Among 9 crystals of space group Imm2, we look for an estimated Vickers hardness of 5.09 GPa, give or take 0.10 GPa. The candidates are calculated one after another using PET-MAD-S 1.6 in UPET 0.3.1. Earlier work has given us the mean nearest-neighbour distance for all candidates, shown in the following table.

| candidate | mean nearest-neighbour distance (Å) |
|---|---|
| InB2Sb3 | 2.378 |
| Al3P2N | 2.072 |
| AlGa4P5 | 2.360 |
| Ge9Sn | 2.479 |
| Al2GaSb2P | 2.480 |
| Al2GaIn5Sb8 | 2.725 |
| Al5As4P | 2.427 |
| Al5As2P3 | 2.388 |
| Al5Sb4P | 2.560 |

Among crystals of space group Imm2, a larger mean nearest-neighbour distance has mostly gone with a lower estimated Vickers hardness in earlier results, which helps us decide what to try.

1. The first candidate is Al3P2N, with an estimated Vickers hardness of 10.04 GPa.
2. With the result above the target, the next choice is Al2GaSb2P, which has a larger mean nearest-neighbour distance of 2.480 Å. Its result is 5.01 GPa.

This crystal is the one we were looking for, and the search stops here.